Which of 9 crystals of three elements has a density of states near the Fermi level of 0.574 states/eV per atom, within 0.007 states/eV per atom? We calculate the density of states near the Fermi level with PBE in CP2K, one candidate at a time. Before these calculations, all structures were relaxed with r2SCAN+rVV10.

The mean atomic mass of the candidates is already available and is listed here.

```
candidate,mean atomic mass (u)
TaPtTe4 (P2/m),147.7
PtWTe4 (P2/m),148.2
PtWS4 (P2/m),84.5
ZrTaTe4 (P2/m),130.4
NbWSe4 (P-6m2),98.8
PtWSe4 (P2/m),115.8
TaMoTe4 (P2/m),131.2
ZnGeSe2 (P4mm),74.0
TaSnTe4 (P2/m),135.0
```

Earlier results show that, for crystals of three elements, the density of states near the Fermi level is mostly higher where the mean atomic mass is higher. This is the rule we use to pick candidates. We begin with PtWSe4, which gives 0.510 states/eV per atom. The result is below the target. We therefore move to a higher mean atomic mass and try ZrTaTe4 (130.4 u), which gives 0.529 states/eV per atom. We are too low, which points to a crystal with a higher mean atomic mass. With 135.0 u, TaSnTe4 fits, and it gives 0.388 states/eV per atom. With TaSnTe4 we ended up further from the target, contrary to the rule of thumb. Clearly mean atomic mass does not decide everything, and we continue. We are too low, which points to a crystal with a higher mean atomic mass. With 148.2 u, PtWTe4 fits, and it gives 0.574 states/eV per atom. This crystal matches the target of 0.574 states/eV per atom, so the search ends after four runs.